# How the thickness of a film with (11-20) faces controls the mean nearest-neighbour distance of AuPd (R-3m)

Calculations with PET-MAD-S 1.6 in UPET 0.3.1 are used to find a thickness of a film with (11-20) faces for AuPd (R-3m). At that setting, the mean nearest-neighbour distance should equal 2.7685 Å within 0.0010 Å. Calculations are available only at the following settings: 5.7, 7.2, 8.6 and 10.1 Å.

The search starts at 5.7 Å, which gives 2.7494 Å.

The value from the first run is too low. That run used the outermost setting, so nothing lies further in that direction. We therefore turn to 8.6 Å, and obtain 2.7687 Å.

The target of 2.7685 Å is thus met. The search required two runs.